Search over uniaxial strain along z for a target pressure in GaN (zinc blende)

This section follows a search for the uniaxial strain along z that brings the pressure of GaN (zinc blende) to -4.1 GPa, with a tolerance of 0.2 GPa, based on r2SCAN runs in the unnamed plane-wave code. Runs are available at +0.5, +1, +1.5, +2 and +2.5 % and at no other settings, which means the setting in question can only be one of these.

At +2.5 %, the first value obtained is -4.6 GPa.

It is known that stretching a crystal lowers the pressure in it. With the current value too low, this pointed the search toward +1.5 %, and the run there gave -2.9 GPa.

Drawing a straight line through the two most recent points puts the target at roughly +2.21 %, and the run at +2 %, the nearest available setting, yields -3.8 GPa.

Although -4.1 GPa falls between the results of the adjacent settings +2 % and +2.5 %, neither lies within the tolerance, so the search ends without a match. The best available setting is +2 %, giving -3.8 GPa, and interpolating linearly between the two results gives about +2.19 %.